**Which of the crystals of space group R-3m reaches a chosen elastic constant C12**

This section searches 11 crystals of space group R-3m for an elastic constant C12 of 22.9 GPa, with a tolerance of 4.0 GPa. We compute the elastic constant C12 of one candidate after another with PET-OMAD-S in UPET. The table below lists the volume per atom for every candidate, taken from earlier calculations.

| candidate | volume per atom (Å³) |
|---|---|
| LaCuO2 | 18.01 |
| Mg12BiAs6P | 23.97 |
| La2PN | 22.24 |
| YSc3Sb4 | 25.45 |
| Ti2Ta2VC5 | 10.08 |
| Hf4VC5 | 11.49 |
| RbTlO2 | 16.62 |
| In2TeS | 25.39 |
| TlBiS2 | 26.05 |
| Nb5Al2C3 | 13.71 |
| Sc6AlN7 | 10.72 |

The choice of the next candidate follows a trend seen in earlier results for crystals of space group R-3m: a larger volume per atom mostly comes with a lower elastic constant C12.

We begin with Mg12BiAs6P, which gives 28.3 GPa.

Too high a value calls for a larger volume per atom. With 25.39 Å³, In2TeS fits, and its calculation yields 43.2 GPa.

The result for In2TeS moves away from the target, against the rule of thumb, so the volume per atom is not all that counts. We continue the search. We are above the target and move to TlBiS2, whose volume per atom of 26.05 Å³ is larger. This gives 23.9 GPa.

This is the crystal the search looks for, and the search ends after three runs.